## Screening crystals that contain aluminium for a given band gap

Aim: among 10 crystals that contain aluminium, find one with a band gap of 4.17 eV (tolerance 0.20 eV). Each candidate is calculated in turn with RPBE, using Quantum ESPRESSO. Geometries: taken from a prior relaxation with r2SCAN.

Known mean atomic mass for all candidates:

\begin{tabular}{lr}
\hline
candidate & mean atomic mass (u) \\
\hline
Al2O3 (R-3c) & 20.4 \\
Al3Ga3SbAs5 (Cm) & 65.5 \\
Sc2AlInSi4O14 (C2) & 25.8 \\
Al8In2Sb5P5 (Cm) & 60.5 \\
YAl2InAs4 (P4/mmm) & 69.7 \\
ScAlSi2O7 (C2) & 21.8 \\
AlInO3 (R3c) & 38.0 \\
Al2In4Sb3As3 (C2) & 91.9 \\
ScAl2InAs4 (P4/mmm) & 64.2 \\
AlGa2In2SbAs4 (Cm) & 81.8 \\
\hline
\end{tabular}

Within crystals that contain aluminium, earlier results suggest that a higher mean atomic mass mostly means a smaller band gap. Candidates picked with that in mind.

For Al2O3, taken first, the calculated band gap is 6.40 eV.

The value is too high, so the next pick has a higher mean atomic mass. AlInO3, with 38.0 u, gives 2.63 eV.

From a linear estimate the target should lie at a mean atomic mass of about 30.8 u. The nearest candidate still untried is Sc2AlInSi4O14, at 25.8 u, which gives 4.14 eV.

This crystal meets the target of 4.17 eV. Search ended after three runs.